Calculations with PBEsol, carried out in Quantum ESPRESSO 7.5, are used to find the biaxial strain in the (010) plane that brings the volume per atom of TiSi (Cmmm) to 14.063 Å³, within 0.009 Å³. Runs exist for -1, -0.5, 0, +0.5 and +1 % only.

The search begins at +0.5 %, with a result of 14.164 Å³. So far the result is too high, and stretching a crystal usually gives it more volume. The search therefore moves to -0.5 %, which gives 14.063 Å³. That result meets the target of 14.063 Å³ within the tolerance, so no further runs are needed.